Finding the biaxial strain in the (010) plane that gives Ga3InSb2As2 (Amm2) a target volume per atom

The aim is to find the biaxial strain in the (010) plane that brings the volume per atom of Ga3InSb2As2 (Amm2) to 28.37 Å³, with a tolerance of 0.09 Å³. Runs were done with r2SCAN in VASP 6.6.1. It should be kept in mind that calculations are possible at 0, +1.5, +3 and +4.5 % and at no other settings.

A first calculation was made at 0 %, giving 27.25 Å³. The value so far is too low. Since stretching a crystal usually gives it more volume, the next run uses +1.5 %, which gives 27.84 Å³. A linear estimate from the last two runs puts the target at about +2.8 %. The closest setting available, +3 %, was used and gives 28.42 Å³. The target of 28.37 Å³ is thus met within tolerance, and the search stops here.